# Target formation energy: a search among crystals that contain germanium

Which of the 12 crystals that contain germanium has a formation energy of −2.664 eV/atom, to within 0.100 eV/atom? The formation energy is calculated for one candidate at a time with PBEsol in Quantum ESPRESSO 7.5. The table below gives the known mean atomic mass of every candidate.

```
candidate,mean atomic mass (u)
Ge7Sn3 (R3m),86
ZrZn2Cu4GeS8 (Amm2),50
PtIrSiGe (Pm),122
Sc2Ge2O7 (C2/c),32
Mg4GeSnSe4O4 (Cm),48
HfSi3Ge2N8 (Pm),37
ZrSiGe2O8 (Cmmm),33
Ge11Sn5 (P3m1),87
CdGe4S5 (I4/mmm),56
ZrTiSi2Ge2 (F222),57
Cu2Ge (Pnma),67
TaVGe4 (Pmc2_1),87
```

Among crystals that contain germanium, a higher mean atomic mass has mostly gone with a higher formation energy in earlier results. The search uses this to decide which candidate to try.

First, Ge7Sn3 is calculated, giving 0.049 eV/atom.

As the value exceeds the target, a crystal with a lower mean atomic mass is chosen next. This is Sc2Ge2O7, at 32 u, and the result is −2.624 eV/atom.

This is the crystal the search was looking for, so it ends here.